It is to be determined at which strain along [1-100] under uniaxial stress a mean nearest-neighbour distance of 1.887 Å ± 0.002 Å is obtained for SiC (R3m). SOGGA calculations are run in VASP for this. Only the settings -3, -1.5, 0, +1.5 and +3 % can be used for the runs.

The first run is made at 0 %, and 1.883 Å is obtained.

Because stretching a crystal usually moves its atoms apart, a value that is too low indicates on which side the next setting should lie. The setting +1.5 % was taken and yielded 1.887 Å.

With this, the target of 1.887 Å is met within the tolerance, and the search is ended.